Picking a crystal by its band gap among crystals with the rock-salt structure

Target: a band gap of 2.059 eV, with a tolerance of 0.200 eV, from a pool of 8 crystals with the rock-salt structure. We calculate candidates one by one with PBE+SOC in GPAW. Before these calculations, the structures had been relaxed with r2SCAN.

Listed below is the known mean atomic mass for each of the candidates.

| candidate | mean atomic mass (u) |
|---|---|
| BaS | 85 |
| LiF | 13 |
| AgF | 63 |
| BaSe | 108 |
| KF | 29 |
| BaTe | 132 |
| CsF | 76 |
| NaF | 21 |

The choice follows a trend seen for crystals with the rock-salt structure. Earlier results show that a higher mean atomic mass mostly comes with a smaller band gap. The first calculation, for KF, gives a band gap of 6.241 eV. That is too high, so the next pick has a higher mean atomic mass: BaS, at 85 u. It gives 2.106 eV. That is close enough to 2.059 eV. This crystal is the answer, and the search took two runs.